We search 13 crystals of four elements for a formation energy of -3.398 eV/atom, within 0.100 eV/atom. Each candidate is calculated in turn with MACE-MPA-0+D3(BJ) in MACE 0.3.16. The following table lists the volume per atom of the candidates. All values come from earlier calculations.

| candidate | structure | volume per atom (Å³) |
|---|---|---|
| Na2TaNbO6 | P4/m | 12.103 |
| SrCaTi2O6 | Cmmm | 11.668 |
| HfSiGe2O8 | Cmmm | 9.766 |
| TiSnPb2O6 | I4mm | 13.179 |
| Mg2Cd4Te3Se3 | P3m1 | 31.173 |
| GaIn2BiO6 | R3 | 12.762 |
| Al2Ga2Sb3P | Pm | 26.507 |
| HfTi2SnO8 | P3m1 | 27.374 |
| Si4GeSnO12 | C2 | 13.542 |
| Mg3ZnSi4P8 | P1 | 20.144 |
| Bi4AsTe4Cl | C2/m | 31.663 |
| KYSn2O6 | I-42m | 12.993 |
| LaScHf2O7 | C2 | 15.550 |

In earlier results for crystals of four elements, the volume per atom and the formation energy mostly rise together. A larger volume per atom thus points to a higher formation energy. This guides the choice. HfTi2SnO8 is calculated first. It gives -2.731 eV/atom. This is too high. So a crystal with a smaller volume per atom is next: Mg3ZnSi4P8, with a volume per atom of 20.144 Å³. It gives -0.386 eV/atom. This result goes the wrong way. By the rule of thumb, Mg3ZnSi4P8 should have come closer. Clearly the volume per atom is not the only factor. The search continues. Since the result is too high, SrCaTi2O6 comes next. Its volume per atom of 11.668 Å³ is smaller. The calculation gives -3.366 eV/atom. This meets the target of -3.398 eV/atom, so the search ends here.